# A crystal with a chosen ionisation energy among sheets that contain zirconium

Finding which of the 11 sheets that contain zirconium has an ionisation energy of 6.70 eV, within 0.04 eV, meant calculating the candidates one after the other, which I did with PBE+D3(BJ) in GPAW. The following table gives the mean nearest-neighbour distance of all the candidates, as found in earlier calculations.

| candidate | form | mean nearest-neighbour distance (Å) |
|---|---|---|
| ZrTiN2Cl2 | single layer | 2.23 |
| Zr2Hf3S10 | single layer | 2.55 |
| ZrSeS | 3 layers | 2.60 |
| ZrHf2Se6 | single layer | 2.67 |
| ZrHf2Ti2S10 | single layer | 2.46 |
| ZrHfTiS6 | single layer | 2.47 |
| ZrHf4Se10 | single layer | 2.67 |
| ZrHfS4 | 2 layers | 2.55 |
| Zr2PtSnS8 | 2 layers | 2.47 |
| ZrSn3Se8 | 2 layers | 2.70 |
| ZrSn3S8 | single layer | 2.57 |

The choice was guided by earlier results for sheets that contain zirconium, where those with a larger mean nearest-neighbour distance mostly have a lower ionisation energy.

The first candidate was ZrHf2Ti2S10, with an ionisation energy of 6.12 eV. Since the result was below the target, I moved to ZrTiN2Cl2, with a smaller mean nearest-neighbour distance of 2.23 Å, and got 6.72 eV. That matches 6.70 eV, so this crystal is the one the search was after.